**Identification of a crystal with a specified defect formation energy among carbon interstitials**

The search concerns which of 11 carbon interstitials has a defect formation energy of −2.426 eV to within 0.200 eV. Candidates are evaluated one by one using PET-OMat-S in UPET 0.3.1.

Earlier calculations provide the maximum shift of a host atom of every candidate, and these values are collected below.

```
candidate   crystal structure                                                                     defect  max. shift of a host atom (Å)
C                    P6_3/mmc                                           C interstitial, cell of 49 atoms                            0.7
HfTiNbC3                 P3m1                                           C interstitial, cell of 25 atoms                            0.3
V5Si3                P6_3/mcm                                           C interstitial, cell of 33 atoms                            0.1
TiNbAlC                 P-3m1                                           C interstitial, cell of 33 atoms                            0.1
Al2Cu            antifluorite                                           C interstitial, cell of 25 atoms                            0.4
CoSi2                  I4/mmm  C interstitial, −1.2% biaxial strain in the (001) plane, cell of 25 atoms                            1.6
Hf5NbAl2C4               P3m1                                           C interstitial, cell of 37 atoms                            0.1
Zr3Mo3Bi2                 R32                                           C interstitial, cell of 33 atoms                            0.3
Mn3W3C                  Fd-3m                                           C interstitial, cell of 29 atoms                            0.5
Zr3HfN4                I4/mmm                                           C interstitial, cell of 33 atoms                            1.4
Ir                        fcc                                           C interstitial, cell of 28 atoms                            0.1
```

In previous results for carbon interstitials, the maximum shift of a host atom and the defect formation energy tend to rise together, so a larger maximum shift of a host atom is taken to indicate a higher defect formation energy when candidates are selected.

1. A value of 3.143 eV is obtained for the C interstitial in CoSi2, the first candidate.
2. The value exceeds the target, so a candidate with a smaller maximum shift of a host atom is chosen. For the C interstitial in C (0.7 Å), 9.760 eV is obtained.
3. For the C interstitial in C, the deviation from the target increases rather than decreases, which shows that the maximum shift of a host atom is not all that matters. The search proceeds. As the result is too high, the C interstitial in V5Si3 is calculated next, its maximum shift of a host atom of 0.1 Å being smaller. It yields −2.391 eV.

The C interstitial in V5Si3 meets the target of −2.426 eV with −2.391 eV, after three runs.